### The share of Se replaced by S at which MgSe (wurtzite) reaches a target Young's modulus

This section describes how I searched for the share of Se replaced by S at which the Young's modulus of MgSe (wurtzite) equals 42.69 GPa within 0.50 GPa, with calculations at the PBEsol level in VASP. Only 0, 33.3, 50, 83.3 and 100 % can be used as settings.

Starting at 83.3 %, I obtain 46.89 GPa. Because the result is too high and a single point gives no direction, the next run was at 100 %. It yields 48.56 GPa. The last step went in the wrong direction, so I moved to the other side, to 50 %. It gives 43.79 GPa. A linear estimate from the last two points gives about 38 %, so I chose the nearest available setting, 33.3 %. This yields 42.50 GPa. That is close enough to the target of 42.69 GPa, and no further runs were needed.